Calculations with SevenNet-0 in SevenNet are used to find, among 12 films with (10-10) faces, a crystal whose surface energy equals 0.8 J/m² to within 0.1 J/m². Only one candidate is calculated at a time. The mean nearest-neighbour distance of each candidate, known from earlier calculations, is listed in the following table.

| candidate | crystal structure | film | mean nearest-neighbour distance (Å) |
|---|---|---|---|
| VP(10-10) | NiAs type | 10.7 Å | 2.363 |
| GeTe(10-10) | NiAs type | 11.0 Å | 2.910 |
| Ta2C(10-10) | CdI2 type | 13.4 Å | 2.169 |
| ZrHf2C3(10-10) | P-3m1 | 8.6 Å | 2.228 |
| NbSiC2(10-10) | P6_3mc | 8.3 Å | 1.900 |
| FePd(10-10) | R-3m | 5.4 Å | 2.512 |
| Zr2HfN3(10-10) | P-3m1 | 11.1 Å | 2.188 |
| ZnS(10-10) | P6_3mc | 10.9 Å | 2.274 |
| GaAs(10-10) | wurtzite | 17.5 Å | 2.467 |
| MgAl(10-10) | R-3m | 3.5 Å | 2.853 |
| HfN(10-10) | NiAs type | 13.5 Å | 2.242 |
| Ti3Nb3Bi2(10-10) | R32 | 10.8 Å | 2.700 |

The choice of the next candidate was guided by earlier results for films with (10-10) faces, according to which the surface energy mostly falls as the mean nearest-neighbour distance rises.

The calculation for Ta2C(10-10), chosen as the first candidate, gives 3.1 J/m².

A crystal with a larger mean nearest-neighbour distance is required because the result lies above the target. MgAl(10-10), with a mean nearest-neighbour distance of 2.853 Å, is calculated next and gives 0.8 J/m².

This is within the tolerance of the target, 0.8 J/m², and this crystal is therefore identified as the one sought. The search ended after two runs.